# Selection among crystals that contain carbon by maximum lasting d-shell moment

The task is to find which of 10 crystals that contain carbon has a maximum lasting d-shell moment of 0.292 μB, within 0.010 μB. The maximum lasting d-shell moment is calculated for one candidate at a time with PBEsol+DMFT in w2dynamics 1.1.5 on the bands of Quantum ESPRESSO 7.5. Before these calculations, all structures were relaxed with r2SCAN. The DMFT results are for the paramagnetic state at 600 K.

Earlier calculations give the following values of maximum instantaneous d-shell moment for the candidates.

| candidate | structure | max. instantaneous moment of a d shell (μB) |
|---|---|---|
| NbSiC2 | P6_3mc | 1.633 |
| GaMo2C | R3m | 1.749 |
| Ta3VC4 | Pm-3m | 1.800 |
| ZrMo2CN2 | Imm2 | 1.737 |
| Mn2C | I4/mcm | 2.263 |
| Hf5NbC3 | P31m | 1.696 |
| TiVC | P4/nmm | 1.907 |
| Mo2C | P-31m | 1.748 |
| Mo2C | Pnnm | 1.745 |
| ZrNbWC3 | P3m1 | 1.649 |

For crystals that contain carbon, earlier results indicate that the maximum lasting d-shell moment is mostly larger where the maximum instantaneous d-shell moment is larger. This trend is used to select the next candidate. Mo2C (Pnnm) is calculated first. Its maximum lasting d-shell moment is 0.093 μB. Since the value falls short of the target, the search moves to a larger maximum instantaneous d-shell moment and takes TiVC (1.907 μB). Its result is 0.415 μB. Joining the two latest results by a straight line gives a maximum instantaneous d-shell moment of roughly 1.845 μB for the target. Among those left, Ta3VC4, with 1.800 μB, lies nearest. Its result is 0.296 μB. The result agrees with the target of 0.292 μB within the tolerance, and this crystal is therefore the one that was sought.